Calculations with SevenNet-l3i5 in SevenNet 0.13.0 locate the share of S replaced by Se that brings the lattice parameter a of Zn7HgS8 (Pm) to 7.07 Å, within 0.02 Å. The computed data cover only the settings 0, 12.5, 50, 87.5 and 100 %.

At 0 % the result is 6.76 Å. With the first run at the end of the range already too low, the remaining candidates lie on one side. Of these, 12.5 % comes next and gives 6.81 Å.

By a straight line through the two latest runs, the target lies at about 78 %, so 87.5 % is next, giving 7.07 Å. This meets the target within the tolerance and concludes the search.

The table below gives every run in sequence.

| share replaced (%) | a (Å) |
|---|---|
| 0 | 6.76 |
| 12.5 | 6.81 |
| 87.5 | 7.07 |